**Finding a crystal with a set volume per atom among crystals of space group Cm**

This search covers 10 crystals of space group Cm. The target is a volume per atom of 28.326 Å³, with a tolerance of 0.600 Å³, and I calculate the candidates singly with r2SCAN in VASP.

The mean atomic mass of each candidate is already known and is listed below.

```
candidate	mean atomic mass (u)
TaNbBi2	172.95
Y2Al3BN6	29.47
B6PN5	13.82
In4AsP3	78.39
K2BrCl	48.39
In6As5P	91.21
Si2GeC	35.20
Al4InSb2P3	55.92
Y3Sc2GaN6	42.53
AlNiCu3	55.26
```

For crystals of space group Cm, the volume per atom is mostly larger where the mean atomic mass is higher, according to earlier results. This guided my choice.

Starting with Si2GeC, I get 14.916 Å³ for the volume per atom. The value is below the target. I therefore chose In6As5P, with its higher mean atomic mass of 91.21 u, and got 28.023 Å³. This is the crystal I was looking for, so the search ends after two runs.